Finding the thickness of a film with (11-20) faces that gives GaTlAsP (P3m1) the wanted ionisation energy

At what thickness of a film with (11-20) faces does GaTlAsP (P3m1) reach an ionisation energy of 5.058 eV, within 0.030 eV? To find out, I run calculations with PBEsol in VASP 6.6.1. For reference, the settings that can be run are 4.1, 6.1, 8.2 and 10.2 Å. Values in between cannot be computed directly.

The first run, at 6.1 Å, gives 5.172 eV. That is too high. With one run it is not yet clear which way to go, so a second run is made at 8.2 Å. It gives 5.075 eV. This lies within the tolerance of the target, so the search ends here.